The question is which strain along [0001] under uniaxial stress brings the volume per atom of PtSn2SeS5 (P3m1) to 20.928 Å³, within 0.020 Å³. It is answered with PET-OMat-S+D3(BJ) in UPET. The data set covers -1, -0.5, 0, +0.5 and +1 % and no other settings.

The first run, at -0.5 %, gives 21.009 Å³.

The current value is too high. The next setting is -1 %, because stretching a crystal usually gives it more volume. The result is 20.927 Å³.

The result is within the tolerance, so no further run is needed.

For exactly 20.928 Å³, interpolation between the runs gives about -0.994 %.